The aim is to find, among 10 crystals of space group Pm that contain tin, one with a formation energy of 0.058 eV/atom, within 0.010 eV/atom. Candidates are calculated one after the other with PBE in VASP.

Known values of the volume per atom, from previous calculations, for all candidates:

| candidate | volume per atom (Å³) |
|---|---|
| Ge5SnN8 | 13.38 |
| Mn4Co4Si3Sn | 12.87 |
| Si3Sn2Pb3 | 32.38 |
| SiSn | 27.79 |
| SiGe2Sn | 25.60 |
| Si6Ge4SnPbC4 | 17.25 |
| SiGeSn4N8 | 15.18 |
| Ge6SnPb | 27.74 |
| CuAg2Sn | 17.92 |
| Ni3Au3Sn2 | 16.22 |

For crystals of space group Pm that contain tin, earlier results link a larger volume per atom to a higher formation energy in most cases. Candidates are chosen with this in mind.

The first candidate is Mn4Co4Si3Sn. Its formation energy comes out as −0.274 eV/atom.

Too low. A crystal with a larger volume per atom is chosen, SiGe2Sn (25.60 Å³), and gives 0.064 eV/atom.

The crystal meets the criterion, so no further candidate is needed. Total: two runs.